# ZrTiS4 (P-3m1): matching a target minimum optical phonon frequency by adjusting the biaxial strain in the (0001) plane

For ZrTiS4 (P-3m1), we look for the biaxial strain in the (0001) plane at which the minimum optical phonon frequency comes to 12.1 cm⁻¹ within 1.0 cm⁻¹. All runs use PBE+D3(BJ) and are done in GPAW. Runs can be done at 0, +1, +2 and +3 %, but not at any setting in between or beyond.

Our starting point is 0 %, which gives 39.5 cm⁻¹. Starting at one end of the range gave a value above what we want. From here the search can only go one way, so we try +2 %. The result is 35.4 cm⁻¹.

Still short of the target in the same direction, we continue to +3 %, which gives 12.2 cm⁻¹. That meets the target of 12.1 cm⁻¹. The search is complete after three runs.